## Setting the Young's modulus of BaSe (rock salt) by varying the share of Se replaced by Te

The Young's modulus of BaSe (rock salt) depends on the share of Se replaced by Te. Runs with PBEsol in VASP 6.6.1 are used to find where it comes to 45 GPa, within 1 GPa. Runs can only be done at 0, 25, 50, 75 and 100 %. Nothing in between is available.

The search begins at 75 %, with a result of 48 GPa.

Too high so far, and one run alone gives no direction. At 100 %, the second run yields 45 GPa.

That is close enough to the target of 45 GPa, so the search stops here after two runs.